Target: maximum zone-centre phonon frequency without LO shift of CdSe (zinc blende) equal to 172 cm⁻¹ (tolerance 1 cm⁻¹). Varied: biaxial strain in the (110) plane. Method: HSE06, the unnamed code. Calculations are available only at -3, -2, -1 and 0 %.

The first run, at 0 %, gives 162 cm⁻¹. The search started at an end of the setting range. That run gave a value below the target, so the remaining candidates all lie on one side of it. -1 % is next and gives 166 cm⁻¹. The change was in the right direction but short of the target. At -2 %, the result is 169 cm⁻¹. A straight line through the last two runs reaches the target at about -3.0 %. The nearest available setting is -3 %, which gives 172 cm⁻¹. The result matches 172 cm⁻¹ within the tolerance. The search ends after four runs.